The task is to pick out, among 10 gallium-doped crystals, one with a substitution energy of 0.93 eV, within 0.10 eV. Each candidate is calculated in turn with r2SCAN in VASP 6.6.1.

Earlier calculations already provide the distance to the site's neighbours of each candidate, listed in the table below.

| candidate | crystal structure | defect | mean distance to neighbours (Å) |
|---|---|---|---|
| AlPt3 | I4/mcm | Ga-doped, cell of 32 atoms | 2.77 |
| CdCu2SnSe4 | I-42m | Ga-doped, cell of 32 atoms | 2.43 |
| Na2CdSiO4 | C222_1 | Ga-doped, cell of 32 atoms | 1.84 |
| Cr2CdO4 | spinel | Ga-doped, cell of 28 atoms | 1.93 |
| HgPt3 | Cu3Au type | Ga-doped, cell of 32 atoms | 2.78 |
| MoSi4C5 | P3m1 | Ga-doped, cell of 40 atoms | 2.02 |
| ZrSiC2 | P3m1 | Ga-doped, cell of 32 atoms | 2.11 |
| Mo3Si | Fm-3m | Ga-doped, cell of 32 atoms | 2.70 |
| Si2GeC | Pmm2 | Ga-doped, cell of 32 atoms | 2.40 |
| WSiC2 | P6_3mc | Ga-doped, cell of 32 atoms | 2.06 |

Earlier results for gallium-doped crystals offer a useful guide: among them, a larger distance to the site's neighbours mostly goes with a lower substitution energy. That pattern shapes the choice of which candidate to try. To start with, Ga-doped Na2CdSiO4 is calculated and gives 6.19 eV. The value lies above the target. A larger distance to the site's neighbours is needed, and Ga-doped AlPt3, with 2.77 Å, gives 1.03 eV. That is within the tolerance, so this crystal is the one the search was looking for, found after two runs.